For Zr2HfO6 (I4/mmm), the lattice parameter a depends on the pressure. The aim is a lattice parameter a of 3.5830 Å, within 0.0010 Å. We calculate it with vdW-DF-cx in SIESTA 5.4.2. Only the settings 0, 1.5, 3, 4.5 and 6 GPa can be computed. Values between them are not available.

At 0 GPa, the starting point, the value is 3.5894 Å.

So far the result is too high. It is known that pressure usually shortens the lattice parameters. The search therefore moves to 1.5 GPa. The value there is 3.5825 Å.

This lies within the tolerance of the target, so the search ends.